The aim is to find the biaxial strain in its plane at which the mean nearest-neighbour distance of CdCl2 (single layer) reaches 2.6197 Å, within 0.0010 Å. Calculations with PBEsol in ABINIT 10.8.3 are used to answer this. At settings other than -1, 0, +1 and +2 %, no runs could be done.

A first run at +2 % results in 2.6423 Å. Up to this point the value was too high. It is known that stretching a crystal usually moves its atoms apart, so the search moved to 0 % and obtained 2.6269 Å. The last two runs give a linear estimate of about -0.9 %. The nearest setting to this is -1 %, where the result is 2.6197 Å. The result lies close enough to 2.6197 Å to count as a match, and the search stopped here.

The complete set of runs, in the order in which they were made, is shown in the table below.

| strain (%) | mean nearest-neighbour distance (Å) |
|---|---|
| 2 | 2.6423 |
| 0 | 2.6269 |
| -1 | 2.6197 |